Question: which of 12 crystals of space group P4/mmm reaches a mean nearest-neighbour distance of 2.22 Å, within 0.05 Å? Candidates are taken one by one and calculated with PBEsol in VASP. We already have the mean atomic mass for all candidates, as listed here.

| candidate | mean atomic mass (u) |
|---|---|
| NaSnBi2 | 139.9 |
| Rb2AgSbI6 | 116.2 |
| Ti2Ru3W | 97.1 |
| ZnFeCo2 | 59.8 |
| Zn4InAs3 | 75.1 |
| BaZrCo2O6 | 44.2 |
| FePt2Mo | 135.5 |
| HfMoO4 | 56.4 |
| SrHfBiSb5 | 135.5 |
| Cd7Ge | 107.4 |
| KSnI2Br | 98.3 |
| LaTi2AgO6 | 43.9 |

The choice is guided by a trend seen earlier for crystals of space group P4/mmm. Those with a higher mean atomic mass mostly show a larger mean nearest-neighbour distance.

1. The search begins with BaZrCo2O6, whose mean nearest-neighbour distance is 2.01 Å.
2. Below the target. Next is ZnFeCo2, with a mean atomic mass of 59.8 u, which is higher. The calculation gives 2.44 Å.
3. A linear estimate through the last two points gives a mean atomic mass of about 51.8 u. The remaining crystal closest to that is HfMoO4, at 56.4 u. It comes out at 2.14 Å.

After three runs, the search ends without a match. The results so far, together with the rule that guided the search, place the wanted mean atomic mass between 56.4 u and 59.8 u, but none of the untried candidates falls in that range. The closest result was that of HfMoO4, at 2.14 Å.